## Screening of point defects in crystals that contain phosphorus for defect formation energy

The task is to identify which of 15 point defects in crystals that contain phosphorus has a defect formation energy of 0.43 eV, within 0.10 eV. The defect formation energy is calculated for one candidate at a time with PET-OMAD-S+D3(BJ) in UPET.

Values of the outward shift of the neighbours from earlier calculations are available for all candidates and are tabulated below.

| candidate | crystal structure | defect | mean outward shift of neighbours (Å) |
|---|---|---|---|
| Cu3PSe4 | Pmn2_1 | Se vacancy (site 3 of 3), cell of 31 atoms | 0.30 |
| Ga2AsP | R3m | As-on-P antisite, cell of 28 atoms | 0.07 |
| CuP2 | P2_1/c | Cu vacancy, cell of 23 atoms | −0.06 |
| TaNbP2 | Pc | Ta-on-Nb antisite, cell of 32 atoms | 0.00 |
| Ca3Ag3AsP2 | P-62m | Ag vacancy, cell of 26 atoms | −0.03 |
| Ga4As3P | Amm2 | P-on-Ga antisite (next to 4 As), −1.5% biaxial strain in the (001) plane, cell of 48 atoms | −0.06 |
| AlGaInP3 | Imm2 | P vacancy (next to 2 Al and 2 Ga), cell of 29 atoms | −0.22 |
| In3SbP2 | I-4m2 | Sb-on-P antisite, cell of 30 atoms | 0.21 |
| In2AsP | Pmm2 | As-on-In antisite (site 4 of 6), cell of 24 atoms | −0.07 |
| Al4SbAs2P | Pm | Al vacancy (next to 3 As and 1 Sb), cell of 31 atoms | −0.34 |
| AlGa6P4N3 | R3m | P vacancy (site 1 of 4), cell of 41 atoms | −0.28 |
| Al4SbP3 | Cm | P-on-Al antisite (site 4 of 4), cell of 32 atoms | −0.05 |
| Al2In3As2P3 | Cm | In vacancy (site 1 of 3), cell of 29 atoms | −0.48 |
| Al6As3PN2 | P31m | Al-on-As antisite, cell of 36 atoms | 0.04 |
| AlGa2AsP2 | P3m1 | Al-on-Ga antisite (next to 3 As and 1 P), cell of 24 atoms | 0.00 |

Within point defects in crystals that contain phosphorus, earlier results show a lower defect formation energy for most of those with a larger outward shift of the neighbours. This serves as a guide in choosing among the candidates.

Starting with the Al vacancy in Al4SbAs2P, the calculation yields a defect formation energy of 2.66 eV.

Since the result exceeds the target, the next candidate should have a larger outward shift of the neighbours. This is the Al-on-As antisite in Al6As3PN2 (0.04 Å), which gives 2.46 eV.

With the result too high, a candidate with a larger outward shift of the neighbours is selected, namely the Sb-on-P antisite in In3SbP2 at 0.21 Å. It yields 0.37 eV.

This crystal meets the target of 0.43 eV within the tolerance and is the one sought.